Among 8 crystals that contain chlorine, we look for one with a band gap of 2.006 eV within 0.100 eV. PBE calculations in SIESTA 5.4.2 handle one candidate after the other.

Earlier calculations give the formation energy of each candidate, listed below.

```
candidate           formation energy (eV/atom)
Li2HCl (P4/mbm)                          -0.96
LaCl3 (P6_3/m)                           -2.58
Cu2PbP2Cl2 (Fmm2)                        -0.22
CaTiCl5 (C2/c)                           -2.13
Cs2BrCl (P4/mmm)                         -2.16
Li2Cu2AgCl5 (C2/m)                       -1.09
Na2LiScCl6 (Fm-3m)                       -2.01
Li2CuBr2Cl (P3m1)                        -1.34
```

Earlier results for crystals that contain chlorine show that those with a higher formation energy mostly have a smaller band gap. This guides the choice among the candidates.

Li2Cu2AgCl5 comes first and gives a band gap of 1.234 eV. Too low, so we choose Na2LiScCl6, whose formation energy is lower at -2.01 eV/atom. Its result is 3.675 eV. A straight line through the last two results puts the target at a formation energy of about -1.38 eV/atom. Among the remaining candidates, Li2CuBr2Cl comes nearest (-1.34 eV/atom), and it gives 1.957 eV. This crystal reaches the target of 2.006 eV within the tolerance, and the search stops.